Using r2SCAN+D3(BJ)-ATM in the unnamed code, we search for the share of Zr replaced by Hf that gives ZrO2 (Pca2_1) a lattice parameter a of 5.256 Å, within a tolerance of 0.002 Å. In this set of calculations, runs are possible at 0, 25, 50, 75 and 100 % and nowhere in between.

The first run, at 25 %, gives 5.265 Å. The value is too high, and one run alone does not show the direction, so we add a run at 50 %. Result: 5.256 Å. That is within the tolerance, so the search ends here after two runs.